Searching crystals that contain gallium for a target band gap

This search goes through 10 crystals that contain gallium until one reaches a band gap of 0.476 eV within 0.050 eV. Calculations use PBE+D3 in CP2K, one candidate at a time.

Known values of formation energy from earlier calculations are collected here for all candidates.

```
candidate           formation energy (eV/atom)
Al4GaAs5 (Imm2)                        −0.4748
AlGa2InS6 (Cm)                         −0.7564
AlGaO3 (R3c)                           −2.4526
Ga2TeSe (R3m)                          −0.4826
Al2GaInSb2AsP (Cm)                     −0.2502
Ga2InN3 (Cmc2_1)                       −0.3315
AlGaInP3 (P3m1)                        −0.4332
Al3GaSb2As2 (Pm)                       −0.2887
GaN (zinc blende)                      −0.5675
GaAgH4O4 (P2/m)                        −0.9941
```

In earlier results for crystals that contain gallium, the band gap is mostly smaller where the formation energy is higher. The search relies on this within these crystals. For AlGaO3, the first candidate, the calculated band gap is 3.652 eV. Too high. The next candidate, Ga2InN3, has a higher formation energy of −0.3315 eV/atom and gives 0.608 eV. Above the target, so the search turns to a higher formation energy. Al2GaInSb2AsP, at −0.2502 eV/atom, yields 0.484 eV. The search therefore ends here, with this crystal as the one sought.